Among 12 crystals that contain hafnium, we want the one that reaches a density of 8.0 g/cm³, within 0.1 g/cm³. We compute the density with r2SCAN in the unnamed code, one crystal after another.

We already know the mean atomic mass of every candidate, so we list it here:

```
candidate   structure  mean atomic mass (u)
Hf3Al4C6         R-3m                 55.04
HfTiInCuO6         R3                 50.07
HfTi3          P4/mmm                 80.52
Ba2HfTiO6        Amm2                 59.70
ZrHfC2          P-6m2                 73.43
HfCu2GeO4       P-3m1                 55.28
ZrHfTi2N4        Pmmm                 52.68
HfTiN2           Pmmn                 63.59
HfVSn2O8         Immm                 49.57
Zr3HfC4        P4/mmm                 62.53
ZrHfO4         P2_1/c                 55.62
HfTi2O5            Cm                 44.28
```

Earlier results for crystals that contain hafnium show that those with a higher mean atomic mass mostly have a higher density. We use that to pick which candidate to try.

We start with ZrHfO4, and its density comes out at 7.3 g/cm³. That is too low, so we pick a crystal with a higher mean atomic mass: Zr3HfC4, at 62.53 u, which gives 8.0 g/cm³. So this is the crystal we are looking for, and we stop after two runs.